**Tuning the mean nearest-neighbour distance of GaInTeSe (P-6m2) by biaxial strain in the (0001) plane**

To determine the biaxial strain in the (0001) plane that gives GaInTeSe (P-6m2) a mean nearest-neighbour distance of 2.6426 Å (within 0.0005 Å), I performed calculations with PBE+D3(BJ) in GPAW 26.7.0. Calculations are available only at the following settings: -0.5, 0, +0.5 and +1 %.

The run at +0.5 %, with which I began, gives 2.6490 Å. The value so far is too high. Since stretching a crystal usually moves its atoms apart, I move to 0 %, which gives 2.6459 Å. From the last two runs, a linear estimate puts the target at roughly −0.53 %. At −0.5 %, the nearest available setting, the result is 2.6427 Å. With this result inside the tolerance, no further runs are needed. The search took three runs.